# Pressure as a control of the Poisson's ratio in ZrB2 (P6/mmm)

The aim is the pressure that brings the Poisson's ratio of ZrB2 (P6/mmm) to 0.1395 within 0.0007. The calculations use PBEsol in VASP 6.6.1. Calculations are available only at 0, 2.5, 5, 7.5 and 10 GPa.

At 5 GPa, the first calculation yields 0.1415.

With the value too high and only one point available, the direction is unclear. A second run at 10 GPa gives 0.1482.

A straight line through the two most recent points meets the target near 3.5 GPa. The run at 2.5 GPa, the nearest possible setting, yields 0.1378.

Although 0.1395 falls between the results for the adjacent settings 2.5 GPa and 5 GPa, neither lies within the tolerance. The closest result is 0.1378, from 2.5 GPa. A linear estimate between the two places the target at about 3.6 GPa.